## Search over biaxial strain in its plane for the target band gap of HfTiSe2S2 (single layer)

The task is to determine the biaxial strain in its plane that brings the band gap of HfTiSe2S2 (single layer) to 0.437 eV within 0.020 eV. All runs use r2SCAN in the unnamed plane-wave code. Runs are available only at the following settings: -1.6, -0.8, 0, +0.8 and +1.6 %.

Run 1 at 0 %: 0.394 eV. With the value too low and no direction yet known, the next setting is +0.8 %. Result: 0.473 eV. The results for the adjacent settings 0 % and +0.8 % enclose 0.437 eV, yet each lies outside the tolerance. The closest result belongs to +0.8 % and amounts to 0.473 eV. Joining the two results by a straight line gives an estimate of about +0.44 % for the target.